**Which pressure gives LiZnPS4 (I-4) the wanted mean nearest-neighbour distance?**

For LiZnPS4 (I-4), the task is to find the pressure at which the mean nearest-neighbour distance comes to 2.1544 Å, give or take 0.0009 Å. The runs were done with PBE in the unnamed code. Keep in mind that we can only run the calculations at 0, 0.5, 1 and 2 GPa, so the answer has to be one of those settings.

I started at 0 GPa, which gives 2.1645 Å. The current result is too high, and pressure usually brings the atoms closer together. Putting those two together, the next setting to try was 1 GPa. It gave 2.1544 Å. That is close enough to 2.1544 Å, so no further runs were needed.